## Looking through films that contain lithium for a given ionisation energy

Of 10 films that contain lithium, I want the one whose ionisation energy is 3.877 eV, within 0.100 eV. Calculations with PBE+D3 in CP2K are done for one candidate at a time. All structures had first been relaxed using PBE. Below, the candidates are listed with their band gap, taken from earlier calculations.

```
candidate         crystal structure    film  band gap (eV)
LiMgH3(11-20)                   R3c   5.0 Å           3.13
NaLiAl2S4(11-20)               P3m1   9.6 Å           2.23
LiCuO(110)                   I4/mmm  12.0 Å           1.52
Li2O(111)              antifluorite  21.4 Å           3.35
Cs2LiCl3(110)                  Cmcm   4.2 Å           4.53
Li3P(11-20)                P6_3/mmc   4.2 Å           0.90
Li4SiGeS6(010)                   Cm  11.8 Å           2.41
Na3Li3Sb2(11-20)               P3m1  10.1 Å           0.70
CsLiBr2(100)                 P4/nmm  10.5 Å           4.18
LiGaAsI(11-20)                  R3m  12.4 Å           1.09
```

Earlier results for films that contain lithium show that those with a larger band gap mostly have a higher ionisation energy. This guides the choice of the next candidate.

Starting with Li2O(111), the ionisation energy is 4.128 eV. Above target. The next choice is LiMgH3(11-20), with a smaller band gap of 3.13 eV, giving 5.358 eV. Against the tendency, LiMgH3(11-20) moved the value away from the target. Band gap is clearly not all that counts. I continue. Since the value is too high, a smaller band gap is needed. LiCuO(110) has 1.52 eV and gives 3.933 eV. So this is the crystal that fits the target of 3.877 eV. The search ends after three runs.